Finding a target formation energy among crystals of space group P2/m

Calculations with LDA in CP2K are used to identify which of 11 crystals of space group P2/m has a formation energy of −1.117 eV/atom, to within 0.040 eV/atom. They are done one candidate at a time.

The table below lists the mean nearest-neighbour distance of every candidate, taken from earlier calculations.

```
candidate,mean nearest-neighbour distance (Å)
Ti4Si3Ge,2.57
Al3Co2Ag,2.42
Bi4Te4SeS,3.01
Pb3SeS2,2.92
Sb4Te3Se3,2.89
YScIn2N4,2.29
BiSbTe3,3.03
ScAgI4,2.86
Al3Cu2Ag,2.58
GeSn3Te8,2.96
VSnS4,2.38
```

Among crystals of space group P2/m, a larger mean nearest-neighbour distance has mostly been found together with a higher formation energy in earlier results. The search makes use of this.

Starting with Sb4Te3Se3, the formation energy is found to be −0.167 eV/atom. This is too high, so a crystal with a smaller mean nearest-neighbour distance is chosen next: YScIn2N4, with a mean nearest-neighbour distance of 2.29 Å. It gives −1.127 eV/atom. This crystal is therefore the one that was sought, and the search ends here.